For Hf2GeSnO8 (Immm), the pressure is varied until the minimum direct gap reaches 2.042 eV within 0.010 eV, with each run calculated by PBEsol in the unnamed plane-wave code. At settings other than 0, 2.5, 5, 7.5 and 10 GPa, no runs could be done.

At 0 GPa, the first calculation gives 1.974 eV. With the first run at the limit of the range and its value too low, only the settings on the far side were left to try. 5 GPa came next and gave 2.110 eV.

A linear estimate from the last two runs puts the target at about 2.5 GPa, so the next run is at 2.5 GPa, the nearest setting available. It gives 2.044 eV. The result lies close enough to 2.042 eV to count as a match, and the search stopped here.